Using PBE in VASP, the formation energy of Sc3AlN4 (Pmmm) is calculated at several values of the share of Sc replaced by In until it comes to -0.417 eV/atom, within 0.090 eV/atom. Possible runs are restricted to the settings 0, 33.3, 66.7 and 100 %.

Starting at 100 %, the value comes out as 0.058 eV/atom.

Next run: 33.3 %, which gives -1.067 eV/atom. It was chosen because the first run used a setting at one end of the range and gave too high a value, so all remaining candidates lie on one side.

A straight line through the last two runs reaches the target at about 72 %. The nearest available setting is 66.7 %, which gives -0.462 eV/atom.

This is within the tolerance, so the search stops here.